The question is at which share of P replaced by N the volume per atom of LiZnP (half-Heusler) reaches 15.070 Å³, to within 0.300 Å³. Calculations with Quantum ESPRESSO at the PBEsol level are used to answer it. Calculations are, however, available only at 0, 25, 50, 75 and 100 %, so the answer must be drawn from these settings alone.

The calculation at 25 % returns 13.878 Å³.

The value falls short of the target. Since one run alone does not reveal the direction of change, a further calculation is performed at 50 %, yielding 12.277 Å³.

Taking the last two results to lie on a straight line gives an estimate of about 6 %, and the run is made at the nearest available setting, 0 %. It gives 15.121 Å³.

The target of 15.070 Å³ is thereby met to within the tolerance, and the search stops here.

All the runs discussed in this section are collected below, in order of execution.

```json
[
  {"share replaced (%)": 25, "volume per atom (Å³)": 13.878},
  {"share replaced (%)": 50, "volume per atom (Å³)": 12.277},
  {"share replaced (%)": 0, "volume per atom (Å³)": 15.121}
]
```